The aim here is to identify, among 15 crystals of space group I4/mmm, a crystal whose maximum zone-centre phonon frequency without LO shift equals 795.79 cm⁻¹ within 20.00 cm⁻¹. Candidates are calculated one after another with SevenNet-l3i5+D3(BJ) in SevenNet.

For each candidate, the volume per atom has been determined in earlier calculations. These values are collected below.

```
candidate     volume per atom (Å³)
Sr4Sb2O                      29.84
Sc4AlN5                      10.72
Cu5Cl4F                      16.01
Cd3Br4F2                     30.76
Sc4InN5                      11.55
La2TeO2                      21.74
Li2MgTa2O7                   11.58
Li2MgSb2O7                   11.47
Na5Cl4F                      21.95
Y2TeO2                       18.92
Na2La2Sn3O10                 14.21
Na2La2Si3O10                 10.65
Na2La2Zr3O10                 14.80
Gd2TeO2                      19.34
Zr4HfO10                     11.10
```

Previous results for crystals of space group I4/mmm indicate that the maximum zone-centre phonon frequency without LO shift is mostly lower where the volume per atom is larger. This relation informs the selection.

1. The first calculation, for La2TeO2, gives a maximum zone-centre phonon frequency without LO shift of 412.00 cm⁻¹.
2. To raise the result, the search moves to a smaller volume per atom, selecting Li2MgSb2O7 (11.47 Å³). The value obtained is 835.68 cm⁻¹.
3. The last two results, joined by a straight line, point to a volume per atom of about 12.44 Å³. This is best matched among the remaining candidates by Li2MgTa2O7 (11.58 Å³), for which the value is 815.02 cm⁻¹.

The result matches the target of 795.79 cm⁻¹, so this crystal is the one sought.